The strain along [11-20] under uniaxial stress at which HfMoP2 (P-3m1) reaches a target density

The question is which strain along [11-20] under uniaxial stress gives HfMoP2 (P-3m1) a density of 8.525 g/cm³, within 0.007 g/cm³. It is answered by calculations with PBE, carried out in VASP. Calculations are available only at the following settings: 0, +1.2, +2.4 and +3.6 %.

The search begins at 0 %, which gives 8.678 g/cm³. It is known that stretching a crystal usually lowers its density. With the current value too high, the next run therefore uses +1.2 % and returns 8.627 g/cm³.

A linear estimate based on the last two runs gives about +3.6 %. Taking the nearest available setting, +3.6 %, the result is 8.529 g/cm³. This is within the tolerance, and the search ends after three runs.